For AlIn4As5 (I-4m2), the strain along [100] under uniaxial stress is sought at which the mean nearest-neighbour distance comes to 2.5746 Å, within 0.0006 Å. Each run is a calculation with PBEsol in VASP. The set of settings at which calculations were possible is limited to -2.4, -1.6, -0.8 and 0 %.

The starting point is 0 %, for which the calculation returns 2.5871 Å. The value obtained so far is too high. Since stretching a crystal usually moves its atoms apart, the next run uses -1.6 %, which gives 2.5788 Å. On a linear estimate from the last two points, the target should be reached at roughly -2.41 %. At -2.4 %, the nearest setting available, the calculation gives 2.5745 Å. This value meets the target of 2.5746 Å within the tolerance, so no further runs are required.